This search looked among 12 crystals that contain gallium for one with a longitudinal speed of sound of 4.91 km/s, within 0.20 km/s, calculating one candidate after another with PET-OMat-S in UPET.

Each candidate's mean atomic mass, known beforehand, is given in the table below.

| candidate | structure | mean atomic mass (u) |
|---|---|---|
| Sc3GaN4 | P4/mmm | 32.6 |
| Al2Ga6In4Sb9As3 | Cm | 93.8 |
| Ga3InSb2As2 | P3m1 | 89.7 |
| AlGaInP3 | Cm | 50.7 |
| GaIn5As6 | Cm | 91.1 |
| GaB3P4 | P-43m | 28.3 |
| Ga2AgAsS2 | I-4m2 | 64.4 |
| GaIn2As2P | P3m1 | 80.0 |
| Ga3P2N | P3m1 | 47.5 |
| Ga3B2P5 | R3m | 38.6 |
| Al2Ga2Sb3As | R3m | 79.2 |
| Ga2In2BiAs3 | P3m1 | 100.4 |

The choice was guided by earlier results for crystals that contain gallium, in which a higher mean atomic mass mostly went with a lower longitudinal speed of sound. The calculation for Ga2In2BiAs3, taken first, gave 3.40 km/s. This was too low, so a crystal with a lower mean atomic mass came next: GaIn2As2P, whose mean atomic mass was 80.0 u. It gave 4.29 km/s. Drawing a straight line through the last two results gave a mean atomic mass of about 65.8 u. Ga2AgAsS2, at 64.4 u, was closest among those left and gave 4.47 km/s. Since the value fell short of the target, AlGaInP3, with its lower mean atomic mass of 50.7 u, was taken next, giving 5.81 km/s. No untried candidate was found with a mean atomic mass between 50.7 u and 64.4 u, the range in which the results and the search rule placed the wanted crystal. The nearest value recorded was 4.47 km/s, for Ga2AgAsS2. The search was closed at that point.